Target formation energy for Zn4CdO5 (Cm): search over share of Zn replaced by Mg

The aim is to find the share of Zn replaced by Mg at which Zn4CdO5 (Cm) has a formation energy of −1.548 eV/atom, to within 0.050 eV/atom. Calculations use PBE in VASP 6.6.1. The available runs cover 0, 25, 50, 75 and 100 % and no other settings.

We start at 75 % and obtain −2.063 eV/atom. The result falls short of the target. To find the direction, we run at 100 % and obtain −2.299 eV/atom. From the last two runs, a linear estimate gives 20 %. At 25 %, the closest available setting, the result is −1.579 eV/atom. That meets the target of −1.548 eV/atom within the tolerance. The search ends after three runs.